The task: find the strain along [11-20] under uniaxial stress at which ZrRuN2 (R-3m) has a volume per atom of 10.48 Å³, to within 0.01 Å³. Each run is a PBEsol calculation in Quantum ESPRESSO 7.5. The choice is limited to -3, -1.5, 0, +1.5 and +3 %, the only settings at which runs can be made.

At -1.5 %, the first result is 10.27 Å³. The value is too low. Since stretching a crystal usually gives it more volume, the next setting to try is 0 %, which gives 10.34 Å³. From the last two runs, a linear estimate puts the target at about +3.0 %. At +3 %, the nearest available setting, the result is 10.48 Å³. This meets the target within the tolerance, and the search ends.